Selecting from crystals that contain cerium by elastic constant C13

The question is which of 9 crystals that contain cerium has an elastic constant C13 of 93.41 GPa, within 2.00 GPa. The elastic constant C13 is calculated for one candidate at a time with PET-OMat-S in UPET. The table below lists the volume per atom for each candidate, taken from earlier calculations.

```
candidate    structure  volume per atom (Å³)
Ce2AsN            R-3m                 20.66
CeAg2As2         P-3m1                 22.26
Ce4MnFe3Si4      P-4m2                 18.21
Ba2CeCrS6       P4/mmm                 26.18
CeFeCoP2         I-4m2                 14.93
CeIn2As2         P-3m1                 26.78
CeAl3NiPd     P6_3/mmc                 17.27
LiCe2ZnIn2       P-6m2                 23.66
Ce2AsN            P3m1                 26.25
```

The choice draws on earlier results for crystals that contain cerium: those with a larger volume per atom mostly show a lower elastic constant C13.

The first candidate is Ce2AsN (R-3m), with an elastic constant C13 of 72.45 GPa. With the result too low, CeAl3NiPd is chosen for its smaller volume per atom of 17.27 Å³. It yields 75.33 GPa. Too low. Next comes CeFeCoP2, whose volume per atom is smaller, at 14.93 Å³, and its result is 92.70 GPa. Thus the crystal being looked for is found after three runs.